For ZnCd3Te3S (Amm2), the share of Te replaced by Se is varied until the Young's modulus equals 63 GPa within 1 GPa. All runs use Stillinger-Weber in LAMMPS. Runs can be performed at the following settings only: 0, 33.3, 66.7 and 100 %.

First, 66.7 % is tried, giving 75 GPa. This lies above the target. For a second point, the run at 100 % gives 85 GPa.

A straight line through the two latest results meets the target at about 27 %. The setting 33.3 % is taken as nearest and gives 63 GPa. This is close enough to the target. The search was completed in three runs.

The runs are collected in the following table, in the order in which they were carried out.

```
share replaced (%)	Young's modulus (GPa)
66.7	75
100	85
33.3	63
```